At what pressure does the minimum direct gap of BaO (NiAs type) reach 3.614 eV, to within 0.010 eV? We answer this with calculations using TASK in GPAW 26.7.0. The crystal structures had been relaxed with HSE06 before these calculations were carried out. Calculations are possible at 0, 4, 8, 12 and 16 GPa, but not at any setting in between.

Starting at 12 GPa, we obtain 3.691 eV. This is too high. With only one run it is not clear which way to go, so a second run is made at 4 GPa. It gives 3.840 eV. A straight line through the last two runs reaches the target at about 16.1 GPa. The nearest available setting is 16 GPa, which gives 3.613 eV. This is within the tolerance, so the search stops here.